## Which of the crystals that contain nickel has the wanted mean nearest-neighbour distance

Among 12 crystals that contain nickel, which has a mean nearest-neighbour distance of 2.33 Å? We accept a deviation of 0.02 Å. The mean nearest-neighbour distance comes from PBE calculations in the unnamed plane-wave code, one candidate at a time. We already have the mean atomic mass for all candidates. The table lists it.

```
candidate	structure	mean atomic mass (u)
NiIrSi2	Pmc2_1	76.8
NiRhPb4	I422	165.1
Zn4GaNi5	P4/m	62.5
Fe3NiSb7As	Pm	96.1
FeNiW6	Pm-3	152.2
Zn2Ni2SbAs	P4mm	74.1
VCo4Ni3Si4	Pm	47.9
Ni3Sb	R-3m	74.5
Zn2Ni2AsP	P4mm	59.0
MgNi3O4	Pm-3n	33.0
LaNi2SiSn	I4mm	80.6
Mn2NiO3	P-3m1	36.1
```

A guide for crystals that contain nickel: when the mean atomic mass is higher, the mean nearest-neighbour distance is mostly larger. Earlier results show this. We start with LaNi2SiSn, which gives 2.54 Å. We need to come down, so we choose VCo4Ni3Si4, whose mean atomic mass is lower, at 47.9 u. This gives 2.33 Å. That matches the target of 2.33 Å. The search ends here.